Selection by band gap within a set of crystals that contain selenium

Which of the 11 crystals that contain selenium has a band gap of 0.745 eV, within 0.050 eV? To answer this, candidates were calculated one after another with PBEsol+D3(BJ) in GPAW 26.7.0. The geometries were taken from earlier relaxations performed with PBE+D3(BJ). The following table gives the known mean atomic mass of each candidate.

| candidate | structure | mean atomic mass (u) |
|---|---|---|
| SiSe2 | P2_1/c | 62.0 |
| Sb4Se3S3 | P2/m | 82.0 |
| Ga4In4Se5S3 | Pm | 76.8 |
| BiSbTe2Se | Cm | 133.0 |
| Sn2Te2SeS | P2/m | 100.6 |
| SnSeS | P2_1/m | 76.6 |
| As2Se3 | C2/m | 77.4 |
| Bi2Sb2Te3Se3 | Pm | 128.1 |
| K4SrSe2F2 | P4/mmm | 48.9 |
| Ga8Se7S | P3m1 | 71.4 |
| GaIn3Se2S2 | P3m1 | 79.5 |

For crystals that contain selenium, previous calculations indicate that those with a higher mean atomic mass mostly have a smaller band gap, and the next candidate was chosen on this basis.

1. Bi2Sb2Te3Se3 was calculated first, with a band gap of 0.209 eV.
2. With the result below the target, the search moved to Sn2Te2SeS, whose mean atomic mass is lower at 100.6 u, and obtained 0.000 eV.
3. The calculation for Sn2Te2SeS moved the result in the wrong direction, showing that other factors besides the mean atomic mass play a part. The search went on. To raise the value, a candidate with a lower mean atomic mass was selected. Ga8Se7S, with 71.4 u, gave 0.736 eV.

Ga8Se7S, at 0.736 eV, fulfils the criterion, and the search concluded after three runs.